# Finding the share of O replaced by S at which SrO (rock salt) reaches a given mean nearest-neighbour distance

At which share of O replaced by S would the mean nearest-neighbour distance of SrO (rock salt) come to 2.9853 Å, within 0.0200 Å? This was determined by PET-OMAD-S calculations in UPET. Only the settings 0, 25, 50, 75 and 100 % were available for the runs.

Starting at 0 %, the calculated value was 2.5622 Å. A value that was too low came from the first run, which had used the setting at the end of the range. The search therefore continued with 50 % on the only side left, and this run gave 2.8133 Å. A linear estimate from the last two runs put the target at about 84 %, so the next run was made at the nearest available setting, 75 %. It gave 2.9065 Å. From the last two runs, a linear estimate placed the target near 96 %. The nearest available setting, 100 %, gave 2.9848 Å. The result lay close enough to the target of 2.9853 Å, so the search stopped here.